The aim is to find, among 16 crystals that contain palladium, one with an elastic constant C44 of 119.7 GPa within 4.0 GPa. Candidates are calculated one after the other with PET-OMAD-S in UPET 0.3.1.

Values of the volume per atom for all candidates were available from earlier calculations and are collected below.

| candidate | volume per atom (Å³) |
|---|---|
| Be5Pd (F-43m) | 8.8 |
| PdBiSe (P2_13) | 22.0 |
| NaPdPSe4 (I4/mcm) | 25.7 |
| YInPd2 (Heusler) | 18.7 |
| Li2AlPd (F-43m) | 13.7 |
| ZnPdW6 (P4/mmm) | 15.1 |
| HfPdSi (half-Heusler) | 18.0 |
| ScPdSb (half-Heusler) | 20.8 |
| Li2InPd (F-43m) | 15.7 |
| Li2GaPd (F-43m) | 13.6 |
| LiPd2Ge (Heusler) | 13.4 |
| Cd3Pd2 (P-3m1) | 19.2 |
| LiPd (CsCl type) | 12.7 |
| YPd2Sn (Heusler) | 18.7 |
| LiPd2Si (Heusler) | 12.6 |
| CaPdTe (I4_1md) | 24.5 |

The choice is guided by earlier results for crystals that contain palladium, in which a larger volume per atom mostly coincides with a lower elastic constant C44.

Starting with YInPd2, the result is 39.3 GPa.

This is too low, so a crystal with a smaller volume per atom is next: LiPd2Si, with a volume per atom of 12.6 Å³. It gives 78.2 GPa.

The value is too low, so we turn to Be5Pd, whose volume per atom is smaller at 8.8 Å³. Its result is 117.6 GPa.

The crystal matches the target value 119.7 GPa within the tolerance, which ends the search.